### Which of the crystals of space group P-6m2 has the wanted effective hole mass

Which of 15 crystals of space group P-6m2 has an effective hole mass of 0.255 mₑ, within 0.060 mₑ? The effective hole mass is calculated for one candidate at a time, with LDA in VASP 6.6.1.

We start from known values of the minimum direct gap. Earlier calculations give them for all candidates, as listed below.

```
candidate  minimum direct gap (eV)
Lu2ScGaS6                      0.6
Sr2IBr3                        2.9
Ca2IBr3                        3.0
LaScO3                         1.9
La2ScAlO6                      3.3
Lu2GaBiO6                      2.9
MoSeS                          1.0
Lu2ScAlO6                      3.0
Sc2AlGaO6                      3.5
WSeS                           1.1
Mg2IBr3                        1.5
Na3ICl2                        2.3
MoTeSe                         0.7
WMoSe2S2                       1.2
Lu2ScGaO6                      2.8
```

Among crystals of space group P-6m2, a larger minimum direct gap mostly goes with a larger effective hole mass. This follows from earlier results and guides the search.

Na3ICl2 is the first candidate. It gives 0.594 mₑ. The value exceeds the target. LaScO3, whose minimum direct gap is smaller at 1.9 eV, is calculated next. It gives 1.458 mₑ. This goes against the rule of thumb. LaScO3 moved the result away from the target, so other factors besides the minimum direct gap matter. The search continues. Since the value is too high, we move to a smaller minimum direct gap. The candidate is Lu2ScGaS6 (0.6 eV), which gives 0.274 mₑ. This crystal is the one we looked for. The search ends here.